Screening crystals of space group R-3m that contain oxygen by elastic constant C11

Using SevenNet-l3i5 in SevenNet, I calculated the elastic constant C11 for one candidate at a time, to find which of 10 crystals of space group R-3m that contain oxygen reaches 135.07 GPa within 9.00 GPa.

Earlier calculations provide the volume per atom for all of the candidates, which I list here.

| candidate | volume per atom (Å³) |
|---|---|
| ScAlSiO | 16.0 |
| LaTaTe2O2 | 20.8 |
| InAgO2 | 15.5 |
| Zr2Hf2TiO10 | 10.8 |
| Zr3Hf2O10 | 11.2 |
| LaTaSe2O2 | 19.0 |
| Cu2SeO | 12.9 |
| InCu3O2 | 15.5 |
| LaTaS2O2 | 17.9 |
| Ca4ZnO5 | 13.3 |

For crystals of space group R-3m that contain oxygen, earlier results indicate that the elastic constant C11 is mostly lower where the volume per atom is larger. The choice of candidates followed this. I began with Ca4ZnO5, whose elastic constant C11 came out as 173.60 GPa. To bring the value down, the next crystal needed a larger volume per atom. I took InAgO2, with 15.5 Å³, and the result was 152.12 GPa. From a linear estimate through the last two results, a volume per atom of about 17.2 Å³ would be needed. The nearest candidate left was LaTaS2O2, at 17.9 Å³, giving 160.98 GPa. The result for LaTaS2O2 moved away from the target, against the rule of thumb, so the volume per atom is evidently not all that counts. I continued the search nonetheless. To bring the value down, the next crystal needed a larger volume per atom. I took LaTaSe2O2, with 19.0 Å³, and the result was 139.44 GPa. That result identifies the crystal I was looking for, and no further candidates were examined.